**Search for the biaxial strain in the (001) plane at which MgZnHgTe3 (Imm2) reaches a given strain normal to the plane**

Task: find the biaxial strain in the (001) plane at which the strain normal to the plane of MgZnHgTe3 (Imm2) reaches 1.44 %, within 0.30 %. Each run calculates the strain normal to the plane with SevenNet-l3i5+D3(BJ) in SevenNet 0.13.0. Calculations can be run at -2, -1, +1 and +2 % and at no other settings.

The search starts at +1 % with a result of −1.45 %. The current value is too low. Since a crystal that is stretched in a plane usually gets thinner across it, the next run uses −2 %, which gives 2.78 %. From a straight line through the last two results, the target lies near −1.0 %. At −1 %, the closest available setting, the result is 1.40 %. With this result inside the tolerance, the search for 1.44 % is complete.

Each run from this workflow appears below, in the sequence in which it was made.

<table>
<tr><th>strain (%)</th><th>normal strain (%)</th></tr>
<tr><td>1</td><td>−1.45</td></tr>
<tr><td>−2</td><td>2.78</td></tr>
<tr><td>−1</td><td>1.40</td></tr>
</table>